Pressure and the density of ScAl2Ga3N6 (P3m1)

Using Quantum ESPRESSO 7.5 with PBE, runs for ScAl2Ga3N6 (P3m1) at different values of pressure are made until the density comes within 0.010 g/cm³ of 4.585 g/cm³. We can run at 0, 2, 4 and 8 GPa, with nothing in between.

Starting point 8 GPa yields 4.784 g/cm³. Result too high at this point. It is known that pressure raises the density. Following that, 2 GPa was tried and gave 4.636 g/cm³. Drawing a straight line through the two latest results puts the target at about -0.1 GPa, so 0 GPa is used as the nearest available setting. Result: 4.583 g/cm³. That is within tolerance, so the search stops here.